Problem: which of 11 crystals that contain indium has a band gap of 1.00 eV within 0.10 eV? The band gap is calculated one candidate at a time with HSE06@PBE in GPAW. All calculations use structures previously relaxed with PBEsol. The following table gives the known mean atomic mass of all candidates.

```
candidate	structure	mean atomic mass (u)
YInN2	I4_1/amd	57.94
AlIn4SbAs5P	Cm	84.47
Al2GaInN4	P-42m	36.82
AlGa6InN8	Pm	42.01
YInPb2Se5	Cmc2_1	112.55
Mg2InTlI8	Cmmm	115.25
InSbOF5	C2/m	43.45
Al2GaIn3N6	P31m	46.02
KInP2O7	C2	29.81
Al2In2SbP3	Cmm2	62.29
Al2Ga9InN12	Cm	40.18
```

Earlier results for crystals that contain indium show that those with a higher mean atomic mass mostly have a smaller band gap. This guides the choice of the next candidate. Al2GaIn3N6 is calculated first. Its band gap is 1.86 eV. The value is above the target, which calls for a higher mean atomic mass. Al2In2SbP3, at 62.29 u, gives 1.01 eV. The tolerance is met, and this crystal is the one looked for. The search took two runs.